Finding the biaxial strain in the (010) plane that gives LuTiClO3 (C2/m) a chosen volume per atom

The question is which biaxial strain in the (010) plane brings the volume per atom of LuTiClO3 (C2/m) to 14.401 Å³, within 0.030 Å³. Calculations with PBE in VASP 6.6.1 answer it. The set of possible settings is limited to -1.6, -0.8, 0, +0.8 and +1.6 %.

The first run, at +1.6 %, gives 15.001 Å³. The value so far is too high. It is known that stretching a crystal usually gives it more volume. This points to +0.8 %. The run there gave 14.845 Å³. Fitting a straight line to the last two points puts the target at about -1.48 %. The run at -1.6 %, the nearest option, gives 14.386 Å³. This is close enough to 14.401 Å³. The search is complete.